Search over biaxial strain in the (111) plane for a wanted density in LiZnP (half-Heusler)

Goal: the biaxial strain in the (111) plane at which LiZnP (half-Heusler) has a density of 3.96 g/cm³, within 0.01 g/cm³. Calculations with PBEsol+D3 in SIESTA 5.4.2. Only -3, -2, -1 and 0 % are available as settings.

Start at 0 %, giving 3.83 g/cm³. The value is too low. Since stretching a crystal usually lowers its density, the next setting is -1 %, which gives 3.89 g/cm³. A straight line through the last two results points to about -2.2 %. -2 % is the nearest setting and gives 3.95 g/cm³. This is within tolerance, and the search ends after three runs.

All runs above are tabulated here in order of execution.

| strain (%) | density (g/cm³) |
|---|---|
| 0 | 3.83 |
| -1 | 3.89 |
| -2 | 3.95 |